Calculations with PBE, carried out in CP2K, are used to find the biaxial strain in the (11-20) plane at which CdO (wurtzite) has a mean nearest-neighbour distance of 2.220 Å, to within 0.001 Å. At settings other than -2, -1, 0, +1 and +2 %, no runs could be done.

The first run, at +2 %, gives 2.239 Å.

It is known that stretching a crystal usually moves its atoms apart. With the current value too high, the search therefore moves to 0 %, where the result is 2.230 Å.

By a linear estimate based on the last two runs, the target lies at about −2.2 %. The next run is therefore at −2 %, with the result 2.220 Å.

Since this value satisfies the tolerance, the search terminates after three runs.